Which of the films with (010) faces that contain silicon has the wanted density of states near the Fermi level

Goal: among 13 films with (010) faces that contain silicon, find one whose density of states near the Fermi level is 0.463 states/eV per atom within 0.008 states/eV per atom. Method: PBE calculations in the unnamed code, one candidate after another. Before choosing, we collect what is already known. Earlier calculations provide the mean nearest-neighbour distance for each candidate:

| candidate | crystal structure | film | mean nearest-neighbour distance (Å) |
|---|---|---|---|
| WSiGe(010) | Pmmn | 16.1 Å | 2.6241 |
| NiPdSiGe(010) | P2_1/m | 6.9 Å | 2.3151 |
| ZrTi2NbSi4(010) | – | 14 Å, Nb at the surface | 2.5183 |
| Pt2SiGe(010) | Pmc2_1 | 12.2 Å | 2.4196 |
| Ba3Al2Si2(010) | – | 10 Å, Ba at the surface | 2.8823 |
| NiPtSiGe(010) | P2_1/m | 5.4 Å | 2.3247 |
| WMoSi2Ge2(010) | Cm | 8.2 Å | 2.5943 |
| TiVSi4(010) | Amm2 | 7.0 Å | 2.4535 |
| CoNi2IrSi4(010) | – | 12 Å, Co at the surface | 2.2986 |
| Cu2Au2SiSn3(010) | – | 11 Å, Si at the surface | 2.6042 |
| Si2Ge3Sn2C(010) | Cm | 7.8 Å | 2.2353 |
| Pd2SiGe(010) | Pmc2_1 | 12.5 Å | 2.4621 |
| NiPdSi2(010) | P2_1/m | 3.4 Å | 2.2258 |

Among films with (010) faces that contain silicon, a larger mean nearest-neighbour distance mostly goes with a higher density of states near the Fermi level, as earlier results show. We use this to choose among the candidates.

The first calculation is for TiVSi4(010) and gives 0.537 states/eV per atom.

This is too high, so the next candidate should have a smaller mean nearest-neighbour distance. We take NiPdSiGe(010), whose mean nearest-neighbour distance is 2.3151 Å. It gives 0.479 states/eV per atom.

From the last two results, a straight line points to a mean nearest-neighbour distance near 2.2769 Å. CoNi2IrSi4(010) is nearest among those left, with 2.2986 Å, and gives 0.468 states/eV per atom.

No further crystals need to be checked, because this result is within the tolerance. This crystal is the one that was looked for.